Target: a mean nearest-neighbour distance of 2.571 Å for Rh (fcc), with a tolerance of 0.010 Å. We vary the share of Rh replaced by Co and calculate each case with PBE in GPAW. Only 0, 25, 75 and 100 % are possible settings for a run here.

The first calculation is at 100 %, and it gives 2.494 Å. The first run used a setting at the end of the range. Its result was too low. Only settings on one side remain. The next run uses 25 %. It gives 2.678 Å. A straight line through the last two runs reaches the target at about 69 %. The nearest available setting is 75 %, and it gives 2.569 Å. The result matches 2.571 Å within the tolerance, which ends the search after three runs.